# Search among crystals of three elements for a crystal with a given minimum direct gap

The aim is to find, among 15 crystals of three elements, a crystal whose minimum direct gap is within 0.300 eV of 6.709 eV. Each candidate is calculated in turn with r2SCAN in VASP 6.6.1. Values of formation energy for all candidates, taken from earlier calculations, are as follows.

```json
[
  {"candidate": "In2Se2S", "structure": "Cm", "formation energy (eV/atom)": -0.688},
  {"candidate": "Si6GeSn", "structure": "P-42m", "formation energy (eV/atom)": 0.082},
  {"candidate": "Al5InN6", "structure": "P3m1", "formation energy (eV/atom)": -1.357},
  {"candidate": "Ti2GeO6", "structure": "C2", "formation energy (eV/atom)": -2.743},
  {"candidate": "CsAsF6", "structure": "R-3", "formation energy (eV/atom)": -2.666},
  {"candidate": "Mg3ZnSe4", "structure": "P3m1", "formation energy (eV/atom)": -1.304},
  {"candidate": "HgSO4", "structure": "F-43m", "formation energy (eV/atom)": -0.958},
  {"candidate": "MgBe3O4", "structure": "I-42m", "formation energy (eV/atom)": -2.888},
  {"candidate": "Os2Sb2O7", "structure": "Fd-3m", "formation energy (eV/atom)": -1.088},
  {"candidate": "Ca2PBr", "structure": "P-6m2", "formation energy (eV/atom)": -1.600},
  {"candidate": "BaSbH", "structure": "R3m", "formation energy (eV/atom)": -0.749},
  {"candidate": "YTeCl", "structure": "P6_3mc", "formation energy (eV/atom)": -2.005},
  {"candidate": "HfPbO3", "structure": "Amm2", "formation energy (eV/atom)": -2.855},
  {"candidate": "HfTiO4", "structure": "I-4m2", "formation energy (eV/atom)": -3.596},
  {"candidate": "SiSb2O7", "structure": "P6_3/m", "formation energy (eV/atom)": -1.684}
]
```

Among crystals of three elements, a higher formation energy has mostly gone with a smaller minimum direct gap in earlier results. The choice is guided by this.

1. First, Ti2GeO6 is calculated, giving 4.344 eV.
2. The value falls short of the target, so MgBe3O4, with a lower formation energy of -2.888 eV/atom, comes next and gives 6.681 eV.

This is the crystal sought, and the search ends.